Tuning the volume per atom of ScZn4InO7 (P6_3/mmc) by biaxial strain in the (0001) plane

For ScZn4InO7 (P6_3/mmc), we seek the biaxial strain in the (0001) plane at which the volume per atom equals 12.87 Å³ within 0.03 Å³, using CHGNet 0.3.0 calculations in the chgnet package. For reference, the available settings are 0, +1, +2 and +3 %, and no others.

At 0 %, the first calculation yields 12.81 Å³.

The value so far is too low. Since stretching a crystal usually gives it more volume, the next run moves to +2 %, which gives 13.06 Å³.

The results at 0 % and +2 % fall on either side of the target. A run at +1 %, in between, gives 12.94 Å³.

Between 0 % and +1 %, two adjacent settings, the result passes the target of 12.87 Å³ without landing within the tolerance. The nearer one is 0 %, which gives 12.81 Å³. A linear estimate places the target at about +0.5 %.